Searching crystals of four elements for a target band gap

The target is a band gap of 1.8 eV, with a tolerance of 0.1 eV. There are 15 crystals of four elements to choose from. Each band gap comes from an RPBE calculation in SIESTA.

Previously calculated values of the formation energy are shown below. Each row is one candidate.

```json
[
  {"candidate": "ZrWO4F2", "structure": "Pmmm", "formation energy (eV/atom)": -2.6476},
  {"candidate": "LaYSc2O6", "structure": "R3", "formation energy (eV/atom)": -3.3279},
  {"candidate": "Sr2TiSnO6", "structure": "P4/mmm", "formation energy (eV/atom)": -2.6229},
  {"candidate": "MgZnCdO3", "structure": "Cm", "formation energy (eV/atom)": -1.6305},
  {"candidate": "KLaHf2O6", "structure": "Amm2", "formation energy (eV/atom)": -3.1915},
  {"candidate": "Hg5TeSe2S2", "structure": "R3m", "formation energy (eV/atom)": -0.2894},
  {"candidate": "Hf2TiSnO8", "structure": "Cm", "formation energy (eV/atom)": -2.7393},
  {"candidate": "Zn4GaAuOs2", "structure": "R-3m", "formation energy (eV/atom)": 0.2240},
  {"candidate": "NiPdPt2Si4", "structure": "Pm", "formation energy (eV/atom)": -0.5300},
  {"candidate": "CdNiPCl", "structure": "I-4m2", "formation energy (eV/atom)": -0.0334},
  {"candidate": "Cd3SnSe2S2", "structure": "P3m1", "formation energy (eV/atom)": -0.5658},
  {"candidate": "HfNi2SnO6", "structure": "R3", "formation energy (eV/atom)": -1.5818},
  {"candidate": "Pd6Bi3SbSe4", "structure": "Cm", "formation energy (eV/atom)": -0.3510},
  {"candidate": "VZn4AlO8", "structure": "P2/m", "formation energy (eV/atom)": -1.7712},
  {"candidate": "AlGa6InP8", "structure": "Pm", "formation energy (eV/atom)": -0.4190}
]
```

Among crystals of four elements, a higher formation energy usually goes with a smaller band gap. The search uses this to pick the next candidate. The first candidate is AlGa6InP8. Its band gap comes out as 1.3 eV. This lies below the target. Next is Cd3SnSe2S2, whose formation energy is lower, at −0.5658 eV/atom. Its result is 1.0 eV. This goes against the rule of thumb. Cd3SnSe2S2 moved the result away from the target. Factors other than the formation energy play a part. Because the result was too low, I looked for a lower formation energy and chose HfNi2SnO6 at −1.5818 eV/atom. I got 1.2 eV. The value is too low. The next crystal, Sr2TiSnO6, has a lower formation energy of −2.6229 eV/atom. The result is 1.8 eV. This crystal is the one that was searched for.